**Finding a crystal with a target minimum direct gap among crystals of four elements**

Among 10 crystals of four elements, I looked for one with a minimum direct gap of 3.6 eV (within 0.1 eV), calculating candidates one by one with HSE06 in VASP 6.6.1. The geometries used here come from an earlier relaxation with PBEsol. For guidance, the table gives the known mean atomic mass of every candidate.

```
candidate,structure,mean atomic mass (u)
ZrTiPb2O6,Pmm2,64.9
LaAl2BiO6,R32,49.8
MgTiBi2S6,R3,68.2
Ga4Sb2AsP,Cm,78.5
Sc2Al3B3N8,Pm,19.7
YScAl2N4,P2/m,30.5
AlIn3As2P2,Cm,72.9
Sr2GaSbO6,Fm-3m,46.3
W2MoTeO12,Pmmm,49.0
Al2GaBi2P,Imm2,95.4
```

The choice of the next candidate is guided by earlier results for crystals of four elements, in which a higher mean atomic mass mostly coincided with a smaller minimum direct gap.

1. For the first candidate, MgTiBi2S6, the minimum direct gap comes out as 1.6 eV.
2. Too low, so Sc2Al3B3N8 was next, as its mean atomic mass of 19.7 u is lower. The result was 3.5 eV.

The target is met by Sc2Al3B3N8, with 3.5 eV. In total, two runs were needed.